Target: density of NiPtSiGe (Pmn2_1) equal to 10.584 g/cm³, tolerance 0.004 g/cm³. Variable: strain along [010] under uniaxial stress. Method: LDA. Program: VASP. Runs are available only at the following settings: -1.5, 0, +1.5 and +3 %.

The first run is made at 0 % and gives 10.620 g/cm³.

Because stretching a crystal usually lowers its density, and the value obtained so far is too high, the search moves to +1.5 %. This run gives 10.586 g/cm³.

The result agrees with the target of 10.584 g/cm³ within the tolerance. The search is complete after two runs.